Matching a target ionisation energy within sheets that contain oxygen

Which of 15 sheets that contain oxygen has an ionisation energy of 4.611 eV, within 0.300 eV? Ionisation energy is calculated one candidate at a time with r2SCAN+rVV10 in VASP. Band gap for each candidate, from earlier calculations:

| candidate | form | band gap (eV) |
|---|---|---|
| TiGeO3 | single layer | 1.920 |
| Tl2O | 4 layers | 0.979 |
| ZnMoO4 | 2 layers | 3.086 |
| SnPHO3 | single layer | 4.437 |
| CdMoTeO6 | single layer | 3.581 |
| HfSnO3 | single layer | 3.947 |
| K2O | single layer | 0.652 |
| MgH2O2 | 2 layers | 4.024 |
| Hg2MoO4 | single layer | 2.697 |
| Cs2O | single layer | 0.882 |
| CdH2O2 | 3 layers | 2.404 |
| MoO3 | 3 layers | 2.273 |
| PdN2O6 | 2 layers | 1.866 |
| B2O3 | 3 layers | 5.599 |
| FeH2O2 | 3 layers | 0.243 |

For sheets that contain oxygen, earlier results link a larger band gap mostly to a higher ionisation energy, which guides the next choice.

The first candidate, FeH2O2, gives 1.236 eV. The result is too low, so CdH2O2 follows, its band gap larger at 2.404 eV. Result 4.505 eV. This crystal lies within tolerance of the target, and the search is complete.